For LaScB2O6 (R-3), the strain along [11-20] under uniaxial stress giving a transverse strain of 0.29 % within 0.06 % is sought by calculation (r2SCAN, VASP 6.6.1). Runs can be set up at -1.5, -0.75, +0.75 and +1.5 %. Intermediate settings are not possible.

The first calculation, at +0.75 %, yields -0.30 %. Value too low at this point. Because a crystal that is stretched in one direction usually shrinks across it, the correction points toward -1.5 %. Run at -1.5 %: 0.61 %. A linear estimate gives about -0.71 %. Run at -0.75 %, nearest possible: 0.30 %. The target was 0.29 %, and this result is within tolerance. Done.